## Screening films that contain antimony for a target surface energy

Here we search 12 films that contain antimony for a surface energy of 0.76 J/m², allowing 0.02 J/m² either way. Every calculation is a PBE run in VASP 6.6.1, made for one candidate before moving on.

For each candidate the mean nearest-neighbour distance has been calculated before, and the values are listed in the table.

| candidate | crystal structure | film | mean nearest-neighbour distance (Å) |
|---|---|---|---|
| CaZn2Sb2(10-11) | P-3m1 | 6.9 Å | 2.7523 |
| Ni3Sb(100) | Pmmn | 8.6 Å | 2.5683 |
| In5Sb3As2(100) | I-4m2 | 9.2 Å | 2.7493 |
| InAu2BiSb2(11-20) | R3m | 4.6 Å | 2.7644 |
| Al5SbAs3P(11-20) | R3m | 4.1 Å | 2.4127 |
| SrZn2Sb2(11-20) | P-3m1 | 6.8 Å | 2.8074 |
| Al3SbAs2(100) | I-4m2 | 4.2 Å | 2.4613 |
| Ni3Sn2Sb2(001) | C2/m | 15.5 Å | 2.5702 |
| Ga5SbP4(100) | Imm2 | 6.0 Å | 2.3977 |
| Al3Ga2SbAs4(11-20) | R3m | 4.1 Å | 2.4469 |
| In5Sb4As(100) | I-4m2 | 4.7 Å | 2.7761 |
| Ga4InSb5(11-20) | R3m | 6.7 Å | 2.7052 |

Previous results for films that contain antimony suggest that a larger mean nearest-neighbour distance generally accompanies a lower surface energy. The choice of candidate is guided by this.

For the first candidate, Ni3Sb(100), we obtain a surface energy of 1.16 J/m². That is too high, so we turn to a crystal with a larger mean nearest-neighbour distance: SrZn2Sb2(11-20), whose mean nearest-neighbour distance is 2.8074 Å. It gives 0.43 J/m². From a linear estimate, a mean nearest-neighbour distance of about 2.6993 Å should hit the target. Of the remaining crystals, Ga4InSb5(11-20) is closest at 2.7052 Å, and its result is 0.43 J/m². That is too low, so we turn to a crystal with a smaller mean nearest-neighbour distance: Ni3Sn2Sb2(001), whose mean nearest-neighbour distance is 2.5702 Å. It gives 0.64 J/m². After four runs, the position is as follows. The search rule and the values already obtained place the wanted mean nearest-neighbour distance between 2.5683 Å and 2.5702 Å, yet no remaining candidate lies within those limits. The nearest we came was Ni3Sn2Sb2(001), with 0.64 J/m².